# A worked search through crystals of three elements for a given formation energy

Here it is shown how one of 13 crystals of three elements can be found with a formation energy within 0.080 eV/atom of -0.767 eV/atom. Each calculation is made with PBEsol in GPAW and covers a single candidate.

Earlier calculations have provided the mean nearest-neighbour distance of all candidates. They are collected in the following table.

| candidate | structure | mean nearest-neighbour distance (Å) |
|---|---|---|
| NaRu3Si2 | P6/mmm | 2.5437 |
| LiZnSb | P4/nmm | 2.7662 |
| MnInO3 | P6_3/mmc | 1.9805 |
| GaFe2Co | Heusler | 2.4651 |
| MgTa2O6 | P4_2/mnm | 1.9921 |
| TaSbO5 | Pmmm | 1.9347 |
| GeSnO4 | P321 | 1.8275 |
| RbBS3 | P2_1/c | 2.1997 |
| MoSnSe4 | I-4 | 2.3988 |
| Al3InP4 | I-42m | 2.3887 |
| SrPd2Ge2 | I4/mmm | 2.6783 |
| K2SeBr6 | Fm-3m | 2.8089 |
| CdRh2Sn | Heusler | 2.7572 |

Earlier results for crystals of three elements show that those with a larger mean nearest-neighbour distance mostly have a higher formation energy. This is used to guide the choice of the next candidate.

1. To begin with, the formation energy of NaRu3Si2 is calculated. It is -0.012 eV/atom.
2. This result is too high, so a crystal with a smaller mean nearest-neighbour distance is chosen next: Al3InP4, whose mean nearest-neighbour distance is 2.3887 Å. It gives -0.488 eV/atom.
3. By a linear estimate through the last two points, a mean nearest-neighbour distance of about 2.2978 Å would be needed. Of the candidates not yet calculated, RbBS3 comes nearest, at 2.1997 Å, and its result is -0.769 eV/atom.

Since the result is close enough to the target, -0.767 eV/atom, this crystal is taken as the answer.